We search 11 crystals of space group R3m for a maximum zone-centre phonon frequency without LO shift of 168.57 cm⁻¹, with a tolerance of 20.00 cm⁻¹, calculating one candidate at a time with PBE in the unnamed plane-wave code.

The table below lists the bulk modulus of every candidate, taken from earlier calculations.

| candidate | bulk modulus (GPa) |
|---|---|
| GaIn4Sb5 | 37.9 |
| GeSnTeSe | 32.0 |
| YSc2GaN4 | 184.1 |
| LiYTe2 | 18.0 |
| In2CS | 63.4 |
| NaZrS2 | 59.5 |
| In2AsP | 53.5 |
| In3BAs2P2 | 61.2 |
| Bi5Sb3 | 31.3 |
| MgGeN2 | 128.1 |
| InBSbP | 68.8 |

For crystals of space group R3m, previous calculations suggest that the bulk modulus and the maximum zone-centre phonon frequency without LO shift tend to rise together. We choose the next candidate on that basis.

For GaIn4Sb5, the first candidate, the calculated maximum zone-centre phonon frequency without LO shift is 192.75 cm⁻¹. Too high. A lower bulk modulus should help, so GeSnTeSe is next, with a bulk modulus of 32.0 GPa. It gives 165.41 cm⁻¹. That matches the target of 168.57 cm⁻¹ within the tolerance, and the search is complete after two runs.